Which share of As replaced by Sb brings the lattice parameter a of Mg3As2 (Pn-3m) to 6.5633 Å, within 0.0200 Å? PET-OMat-S calculations in UPET give the answer. The only available settings are 0, 25, 50, 75 and 100 %.

Starting at 0 % gives 6.2205 Å. The opening run took the outermost setting and fell short of the target. This leaves a single direction open. Moving to 25 % gives 6.3261 Å.

A straight line through the last two runs reaches the target at about 81 %. The nearest available setting, 75 %, gives 6.5587 Å. With this result inside the tolerance, the search is complete.